Determination of the biaxial strain in the (0001) plane at which Te (P3_221) attains a specified minimum direct gap

Calculations with r2SCAN+D3(BJ) in VASP 6.6.1 are used to establish the biaxial strain in the (0001) plane that gives Te (P3_221) a minimum direct gap of 0.48 eV, to within 0.01 eV. Only the settings -1.6, -0.8, 0, +0.8 and +1.6 % can be used for runs.

At 0 %, a value of 0.32 eV is obtained.

As the result is too low and a single run does not indicate the direction, a second calculation is performed at +0.8 %, yielding 0.40 eV.

From a straight line through the two latest points, the target is expected at about +1.60 %. A run at +1.6 %, the nearest possible setting, gives 0.48 eV.

With this result inside the tolerance, the search is complete after three runs.